We search among 14 crystals that contain nickel for a crystal with a shear modulus of 70.44 GPa, within 1.00 GPa. We calculate the shear modulus for one candidate at a time with EAM in LAMMPS 22 Jul 2025.

The following table collects the volume per atom of each candidate as obtained in earlier calculations.

| candidate | structure | volume per atom (Å³) |
|---|---|---|
| FeNi6Pt | P4/mmm | 11.185 |
| CoNi2Pd3 | Amm2 | 13.229 |
| CoNiPt | P4/nmm | 12.022 |
| CoNi2Cu | C2/m | 11.171 |
| FeNi3Pt4 | P4mm | 12.680 |
| Co3Ni5 | P2/m | 10.994 |
| Co2NiCu | R-3m | 11.229 |
| Fe7Co4Ni3 | P4mm | 11.442 |
| CoNi6Pd | P4/mmm | 11.487 |
| CoNiPt | I4mm | 12.024 |
| Fe8Ni3Cu | P-3m1 | 11.529 |
| Ni2PdPt | R-3m | 12.886 |
| NiPd2Pt | Pmm2 | 13.812 |
| Co2NiPt | Cmmm | 11.758 |

The choice of candidates follows a trend seen in earlier results for crystals that contain nickel. In these, a larger volume per atom usually comes with a lower shear modulus.

1. CoNi2Pd3 comes first, with a calculated shear modulus of 47.04 GPa.
2. This is too low, so we turn to a crystal with a smaller volume per atom: Co2NiCu, with a volume per atom of 11.229 Å³, gives 67.85 GPa.
3. To bring the value up, we move to Co3Ni5, which has a smaller volume per atom (10.994 Å³). Its result is 76.96 GPa.
4. From a straight line through the two most recent results, the target corresponds to a volume per atom of about 11.162 Å³. The closest remaining crystal is CoNi2Cu (11.171 Å³), with a result of 75.62 GPa.
5. The value exceeds the target. We therefore choose FeNi6Pt, whose volume per atom is larger at 11.185 Å³, and obtain 71.00 GPa.

This crystal fulfils the criterion, which concludes the search.